There are 14 crystals that contain carbon to choose from, and the goal is a bulk modulus of 305 GPa within 9 GPa. Candidates are calculated in turn with r2SCAN in GPAW. Here is the formation energy of each candidate, taken from earlier calculations:

| candidate | structure | formation energy (eV/atom) |
|---|---|---|
| SnC | P6_3mc | 0.68 |
| Lu3TlC | Pm-3m | −0.69 |
| Ge5C3 | P-43m | 0.57 |
| TaC | zinc blende | −0.26 |
| GeC | wurtzite | 0.32 |
| HfTaC2 | P4/mmm | −0.95 |
| SiC | zinc blende | −0.32 |
| GeC | zinc blende | 0.32 |
| In4SeC2S | I-4 | 0.00 |
| Ge7C | P-43m | 0.31 |
| TaC | NiAs type | −0.39 |
| NbC | rock salt | −0.70 |
| HfC | rock salt | −1.14 |
| TiC | zinc blende | −0.36 |

Among crystals that contain carbon, a higher formation energy has mostly gone with a lower bulk modulus in earlier results, so the next candidate is chosen accordingly.

The search begins with GeC (wurtzite), which gives 196 GPa. To bring the value up, the next candidate has a lower formation energy: TaC (NiAs type) (−0.39 eV/atom). The result is 305 GPa. The value is acceptably close to 305 GPa, which makes this crystal the answer.